Selecting from crystals that contain aluminium on the basis of band gap

The aim is to identify, from 11 crystals that contain aluminium, a crystal whose band gap equals 3.30 eV with a tolerance of 0.10 eV. Candidates are calculated one after another with LDA (VWN) in FLEUR. Prior to these calculations, all structures were relaxed using LDA. Known values of the mean atomic mass for all candidates are summarised as follows.

| candidate | structure | mean atomic mass (u) |
|---|---|---|
| AlP | zinc blende | 28.98 |
| Sc2AlAg | Heusler | 56.19 |
| AlAs | zinc blende | 50.95 |
| AlN | zinc blende | 20.49 |
| Sc3AlN4 | Pm-3m | 27.23 |
| NbAlRu2 | P4/mmm | 80.51 |
| AlSb | zinc blende | 74.37 |
| LaAlO3 | cubic perovskite | 42.78 |
| YAl3 | Cu3Au type | 42.46 |
| AlN | wurtzite | 20.49 |
| AlAs | Pa-3 | 50.95 |

Among crystals that contain aluminium, previous calculations show that a higher mean atomic mass generally accompanies a smaller band gap. The selection is informed by this correlation. NbAlRu2 is calculated first and gives 0.00 eV. With the value too low, a lower mean atomic mass is sought, and YAl3 (42.46 u) is selected. It returns 0.00 eV. As this falls short of the target, a crystal with a lower mean atomic mass is chosen next: AlN (zinc blende), with 20.49 u, which gives 3.24 eV. As this matches the target within the tolerance, the crystal sought has been found and the search terminates.